Goal: a density of 4.31 g/cm³, within 0.30 g/cm³. Candidates: 11 crystals of space group P-6m2. Method: PBEsol in VASP, one candidate per run. The table below gives the mean atomic mass of all candidates. These values are known beforehand.

| candidate | mean atomic mass (u) |
|---|---|
| HfMo2N3 | 68.7 |
| Ti2BrN | 47.4 |
| PtRu5 | 116.7 |
| Rh3Mo | 101.2 |
| W2Mo5N7 | 67.5 |
| SrPtSb | 134.8 |
| Y2TlP3 | 79.2 |
| Co6NiPt | 75.9 |
| Zn2PH | 40.7 |
| Nb5CN4 | 53.3 |
| SrAg4CS | 80.5 |

Among crystals of space group P-6m2, earlier results link mean atomic mass and density: those with a higher mean atomic mass mostly have a higher density. This helps us pick.

1. First candidate: W2Mo5N7. Result: 11.24 g/cm³.
2. The result is above the target. Next: a crystal with a lower mean atomic mass, namely Ti2BrN (47.4 u). Result: 5.98 g/cm³.
3. From a straight line through the two most recent points, a mean atomic mass of about 41.0 u is expected to meet the target. Among those left, Zn2PH (40.7 u) is nearest, and its result is 4.28 g/cm³.

This is the crystal we wanted. It took three runs.